# Finding the pressure that gives BaCaHf2O6 (Pmm2) the wanted density

To find the pressure that brings the density of BaCaHf2O6 (Pmm2) to 7.54 g/cm³, within a tolerance of 0.01 g/cm³, a sequence of PBEsol calculations was run with Quantum ESPRESSO 7.5. Only the settings 0, 2, 4 and 6 GPa are accessible to the calculations, which restricts the comparison to these points.

A calculation at 0 GPa provides the starting value of 7.45 g/cm³. The result so far was too low, and since pressure raises the density, the next run used 2 GPa, which gave 7.54 g/cm³. The result is therefore close enough to the target, and the search concluded after two runs.